### Searching crystals of three elements for a target Debye temperature

The aim was to identify which of 13 crystals of three elements had a Debye temperature of 343.79 K within 10.00 K. Candidates were calculated one after the other with PET-OMat-S in UPET.

Prior calculations supplied the mean nearest-neighbour distance for the candidates, which is tabulated as follows.

| candidate | structure | mean nearest-neighbour distance (Å) |
|---|---|---|
| La2CuAu | P4/mmm | 3.212 |
| PdPtSi2 | P2_1/m | 2.439 |
| TiMoSi2 | R-3m | 2.513 |
| VNi4Mo | Pmmn | 2.527 |
| AlAgTe2 | P-4m2 | 2.709 |
| Pd3PtGe4 | Cmc2_1 | 2.514 |
| MnNiP2 | P-3m1 | 2.322 |
| VMoAs2 | P3m1 | 2.524 |
| LaPd2Si3 | P6/mmm | 2.687 |
| Sc2CuAg | Heusler | 2.902 |
| Ni2AgTe4 | spinel | 2.629 |
| Ta2MoSi6 | Immm | 2.650 |
| TaRu3Si2 | P4/mmm | 2.560 |

Earlier results for crystals of three elements showed that those with a larger mean nearest-neighbour distance mostly had a lower Debye temperature. This trend guided the choice of candidates.

The search started with La2CuAu and obtained 172.86 K. The value lay below the target, and the search moved to a smaller mean nearest-neighbour distance. The candidate Sc2CuAg, with a mean nearest-neighbour distance of 2.902 Å, gave 273.64 K. Drawing a straight line through the last two results gave an estimated mean nearest-neighbour distance of about 2.686 Å. The closest remaining candidate was LaPd2Si3, with 2.687 Å, which gave 294.74 K. To raise the result, we selected Ni2AgTe4, whose mean nearest-neighbour distance of 2.629 Å was smaller, and obtained 189.64 K. Against the expected tendency, Ni2AgTe4 gave a value further from the target. The mean nearest-neighbour distance was therefore not the only factor, and the search went on. As the result was too low, PdPtSi2 followed, with a smaller mean nearest-neighbour distance of 2.439 Å. It gave 346.47 K. This crystal was accordingly the one sought, and no further candidates were examined after five runs.